For Na3Sb (P6_3/mmc), which pressure gives a band gap of 1.164 eV, within 0.010 eV? Each run is an HSE06@PBE calculation in GPAW. The crystal structures were relaxed beforehand with a different method, r2SCAN. Only the following settings are available: 0, 0.5, 1 and 1.5 GPa.

First run: 1.5 GPa, giving 1.216 eV. The first run used a setting at one end of the range. Its result was too high. Only settings on one side remain. The next run uses 1 GPa and gives 1.162 eV.

The result is close enough to the target 1.164 eV. No further run is needed. Exactly 1.164 eV lies at roughly 1.019 GPa, by interpolation between the runs.